Using r2SCAN+rVV10 in VASP 6.6.1, we calculate the band gap of one candidate after another from 12 crystals that contain lithium until one comes within 0.300 eV of 4.980 eV. The crystal structures had been relaxed beforehand with another method, PBEsol.

As a guide, the table below shows the mean atomic mass of each candidate, known beforehand.

```
candidate   structure  mean atomic mass (u)
Li2MgC2O6         R-3                    14
KLiMn3O6           C2                    28
Li4BrCl3         C2/m                    27
CaLiAlF6        P-31c                    21
Li2Ga2HgAs       P3m1                    71
CaLiP           P-62m                    26
Li2MnF6      P4_2/mnm                    20
Li2AlGa2Ge         P1                    42
LiSc2NbO6          Pm                    29
Na3LiICl3         R3m                    39
LiTlI2         P4/mmm                   116
LiInSe2         I-42d                    70
```

Since earlier results for crystals that contain lithium show the band gap mostly to be smaller when the mean atomic mass is higher, the candidates are chosen with this in mind. First, LiSc2NbO6 is calculated, giving 4.196 eV. As the result lies below the target, the next choice is Li2MnF6, with a lower mean atomic mass of 20 u. It gives 3.151 eV. This goes against the rule of thumb: Li2MnF6 lies further from the target than before. Mean atomic mass is therefore not all that matters, and we carry on. Since the value falls short of the target, the next candidate should have a lower mean atomic mass. This is Li2MgC2O6, at 14 u, which yields 5.126 eV. Since this agrees with 4.980 eV, the crystal sought has been found, after three runs.